### Search among crystals of space group P4/mmm for a given linear thermal expansion coefficient at 300 K

Which of 8 crystals of space group P4/mmm has a linear thermal expansion coefficient at 300 K of 10 ×10⁻⁶/K, within 1 ×10⁻⁶/K? Runs with r2SCAN in VASP 6.6.1 test one candidate at a time. For each candidate, earlier calculations provide the bulk modulus. These values are listed below.

```
candidate,bulk modulus (GPa)
TiGaN2,241.8
K2NiCl4,16.2
TiAlN2,278.9
CaCdF4,102.0
SrAuO2,111.4
SrAgO2,105.8
SrCuO2,123.5
CaPbF4,83.0
```

For crystals of space group P4/mmm, earlier results link bulk modulus and linear thermal expansion coefficient at 300 K. A higher bulk modulus mostly comes with a smaller linear thermal expansion coefficient at 300 K. The choice below follows this.

The first candidate, SrAuO2, gives 17 ×10⁻⁶/K. The result is too high. Next is a crystal with a higher bulk modulus: SrCuO2, with 123.5 GPa. It gives 12 ×10⁻⁶/K. Too high. So the next candidate has a higher bulk modulus. This is TiGaN2, at 241.8 GPa. Result: 10 ×10⁻⁶/K. This is the crystal we were looking for. No further candidate is needed.